# Picking one of the indium-doped crystals by its change in volume per atom

We want to find, among 11 indium-doped crystals, one with a change in volume per atom of 1.124 %, give or take 0.100 %. I calculate the change in volume per atom with MACE-MPA-0 in MACE for one candidate after the other. The table below lists the distance to the site's neighbours for each candidate, taken from earlier calculations.

| candidate | crystal structure | defect | mean distance to neighbours (Å) |
|---|---|---|---|
| ZnCd4Te4Se | I-4m2 | In-doped, cell of 50 atoms | 2.861 |
| ZrHfO4 | P2_1/m | In-doped, cell of 24 atoms | 2.276 |
| SnPb3S4 | P4/mmm | In-doped, cell of 32 atoms | 2.935 |
| Si4Ge | Cm | In-doped, cell of 30 atoms | 2.553 |
| Y2Si2O7 | P2_1/m | In-doped, cell of 44 atoms | 2.037 |
| La2SiO5 | P2_1/c | In-doped, cell of 32 atoms | 2.048 |
| BiFeO3 | R3c | In-doped, cell of 40 atoms | 2.195 |
| ZrSiO4 | I4_1/a | In-doped, cell of 60 atoms | 2.041 |
| AlGaSbAs | P3m1 | In-doped, cell of 36 atoms | 2.743 |
| HfPtSi | Pnma | In-doped, cell of 24 atoms | 2.805 |
| NaTlO2 | R-3m | In-doped, cell of 28 atoms | 2.250 |

What helps here is that, for indium-doped crystals, earlier results show a larger distance to the site's neighbours mostly going with a smaller change in volume per atom. I picked candidates on that basis. The first candidate was In-doped HfPtSi, with a change in volume per atom of 2.684 %. The value is too high, so the next choice was In-doped SnPb3S4, whose distance to the site's neighbours is larger at 2.935 Å. It came out at -0.553 %. Drawing a straight line through the last two results, the target should lie near a distance to the site's neighbours of 2.868 Å. The closest remaining candidate is In-doped ZnCd4Te4Se (2.861 Å), which gave 0.132 %. The short version is that the search found nothing. Its guiding rule and the values we have so far point to a distance to the site's neighbours between 2.805 Å and 2.861 Å for the crystal we are after. Among the candidates still untried, none has a value in that interval. Of everything we computed, In-doped ZnCd4Te4Se was nearest, at 0.132 %.